The task is to pick from 10 crystals of space group P-43m one whose minimum optical phonon frequency is 13.27 cm⁻¹, to within 2.00 cm⁻¹. I run r2SCAN calculations in the unnamed code for one candidate after another.

The table below shows the mean nearest-neighbour distance for every candidate, taken from earlier calculations.

```json
[
  {"candidate": "Sn5C3", "mean nearest-neighbour distance (Å)": 2.3309},
  {"candidate": "Mg3ZnSe4", "mean nearest-neighbour distance (Å)": 2.5129},
  {"candidate": "Hf3GeO8", "mean nearest-neighbour distance (Å)": 1.9538},
  {"candidate": "Mg3ZnTe4", "mean nearest-neighbour distance (Å)": 2.7201},
  {"candidate": "Nb4GeC3", "mean nearest-neighbour distance (Å)": 2.1602},
  {"candidate": "Hf4PdPt3Ge4", "mean nearest-neighbour distance (Å)": 2.6477},
  {"candidate": "Be4SeS3", "mean nearest-neighbour distance (Å)": 2.1312},
  {"candidate": "TaCu3Se4", "mean nearest-neighbour distance (Å)": 2.4453},
  {"candidate": "Mg3ZnS4", "mean nearest-neighbour distance (Å)": 2.3921},
  {"candidate": "MgHg3Te4", "mean nearest-neighbour distance (Å)": 2.8185}
]
```

Earlier results for crystals of space group P-43m show that those with a larger mean nearest-neighbour distance mostly have a lower minimum optical phonon frequency. I use this to choose the next candidate.

My first choice is Hf4PdPt3Ge4, which gives 97.33 cm⁻¹.

Too high. I move to a larger mean nearest-neighbour distance and choose MgHg3Te4 (2.8185 Å), which gives 14.27 cm⁻¹.

The result is within the tolerance, so this is the crystal I wanted.